# Effective electron mass of MoS2 (P6_3/mmc) versus biaxial strain in the (0001) plane: search for a target value

The effective electron mass of MoS2 (P6_3/mmc) should reach 0.829 mₑ, within 0.010 mₑ. The biaxial strain in the (0001) plane needed for this is found by non-SCC DFTB+LJ calculations in DFTB+. All structures had been relaxed with PBE+D3(BJ) before these calculations. Results can be obtained for -2, -1, 0, +1 and +2 %, but not for intermediate or other settings.

The run at +1 % comes first and gives 0.859 mₑ. This lies above the target. To find the direction, a second run is made at 0 %, which gives 0.904 mₑ. A straight line through the last two runs reaches the target at about +1.7 %. The nearest available setting, +2 %, gives 0.831 mₑ. The result meets the target of 0.829 mₑ within tolerance, so the search stops here, after three runs.